Screening crystals of three elements for a given Debye temperature

The search covers 10 crystals of three elements, with the goal of a Debye temperature of 292.42 K to within 10.00 K. Candidates are calculated one by one with GFN1-xTB as implemented in tblite.

From earlier calculations, the volume per atom is known for every candidate. The values are shown below.

```
candidate,structure,volume per atom (Å³)
Al5AsP4,Cm,21.455
Si8GeSn,R3m,23.016
TiGa3N4,Pm-3m,9.959
Al2AsP,P-3m1,17.038
Si5Sn2Pb,Cmm2,25.643
Ga3In2As5,Imm2,24.597
Si2SnN4,Imma,9.655
GaAl3As4,Pmm2,22.235
Al3Ga2As5,R3m,22.599
GaAlAs2,I-42d,22.814
```

For crystals of three elements, earlier results show a general trend: where the volume per atom is larger, the Debye temperature is mostly lower. This trend guides the choice.

1. Starting with Si2SnN4, the search obtains a Debye temperature of 818.77 K.
2. Since the result is above the target, a crystal with a larger volume per atom is chosen next. This is Si5Sn2Pb, whose volume per atom is 25.643 Å³, and its result is 240.53 K.
3. From the last two results, a linear estimate puts the target at a volume per atom of about 24.208 Å³. The best match among the remaining candidates is Ga3In2As5, with 24.597 Å³. It gives 240.10 K.
4. Contrary to the rule of thumb, Ga3In2As5 gives a value further from the target. This shows that the volume per atom does not decide the outcome alone, and the search goes on. Because the last result is too low, the search moves to a crystal with a smaller volume per atom, namely GaAlAs2 (22.814 Å³). The result is 298.26 K.

Since this result is within the tolerance of the target value, the search among the candidates is complete.